Mg (hcp): reaching a set density by adjusting share of Mg replaced by Zn

This part concerns Mg (hcp). Using r2SCAN calculations in the unnamed plane-wave code, I search for the share of Mg replaced by Zn at which its density is 6.0 g/cm³, give or take 0.3 g/cm³. Runs are possible only at 0, 12.5, 50, 75 and 100 %, so the answer has to come from these settings.

I started at 12.5 %, which gives 2.3 g/cm³. The result lies below the target. To find out which way to go, I added a run at 50 %, with a result of 4.3 g/cm³. A straight line through the last two runs reaches the target at about 82 %. The nearest available setting is 75 %, which gives 5.9 g/cm³. This result lies within the tolerance, and I ended the search at this point.